Matching a required net spin moment per atom within crystals of space group P6_3/mmc

Goal: pick, from 10 crystals of space group P6_3/mmc, a crystal with a net spin moment per atom of 2.326 μB within 0.080 μB. The net spin moment per atom comes from PBE+U runs in VASP, one candidate at a time. Earlier calculations give the volume per atom of each candidate, as listed below.

```
candidate   volume per atom (Å³)
CsRb2Co2F9                 17.79
Gd3Ni7BC                   13.50
Al2Co2O5                   10.53
Eu2ReTc3                   19.26
Cs3Ni2F9                   18.95
GdPdPb                     23.95
CsRb2Fe2F9                 18.31
GdHfMn4                    15.66
Cs3Mg2MnF9                 16.55
KV3Ge2O9                   14.33
```

Earlier results for crystals of space group P6_3/mmc show that a larger volume per atom mostly goes with a larger net spin moment per atom. This guides the choice of the next candidate. The search begins with Al2Co2O5. Its net spin moment per atom comes out at 0.000 μB. That is too low, so the next candidate has a larger volume per atom: Eu2ReTc3, at 19.26 Å³. It gives 2.313 μB. This crystal meets the target of 2.326 μB, so the search ends after two runs.